Among 12 crystals that contain cadmium, we seek one with a density of 3.8 g/cm³ ± 0.2 g/cm³, computing candidates in turn with PBE using GPAW 26.7.0. The table gives the known mean atomic mass of every candidate.

```
candidate	structure	mean atomic mass (u)
SrLi2CdH6	P4/mmm	22
Al13CdCo2	Amm2	36
MnCdTe2	Pmmm	106
Mg2ZnCdSe4	P4mm	68
CdSe	wurtzite	96
CdPb2Se3	Immm	127
Cd3HgSe2S2	Pm	95
Sc3CdC	Pm-3m	52
CdCu5	P6/mmm	72
ZnCdO2	Pmc2_1	52
Mn3CdSe4	P3m1	74
MgZnCdTe3	P3m1	97
```

Among crystals that contain cadmium, a higher mean atomic mass has mostly gone with a higher density in earlier results, and this guides the search. The calculation begins with CdCu5 and yields 8.2 g/cm³. The result exceeds the target. Next is SrLi2CdH6, with a lower mean atomic mass of 22 u, which yields 3.7 g/cm³. This crystal meets the target of 3.8 g/cm³, ending the search after two runs.